This search targets a volume per atom of 8.50 Å³ (within 0.02 Å³) for SiC (rock salt) by varying the strain along [111] under uniaxial stress. All runs use PET-OMat-S in UPET. Only the settings 0, +1.2, +2.4 and +3.6 % could be computed, so the answer has to be chosen from among them.

My first run, at 0 %, gives 8.36 Å³. At this point my result was too low. It is known that stretching a crystal usually gives it more volume, so the next setting I chose was +1.2 %, and it yielded 8.46 Å³. I continue in the same direction to +2.4 %, as the previous step was too short. It gives 8.55 Å³. The search ended without a match. Between the adjacent settings +1.2 % and +2.4 %, the result passes through 8.50 Å³, but neither run falls within the tolerance. Of the two, +1.2 % comes closest with 8.46 Å³. Interpolating linearly, I estimate that the target corresponds to about +1.7 %.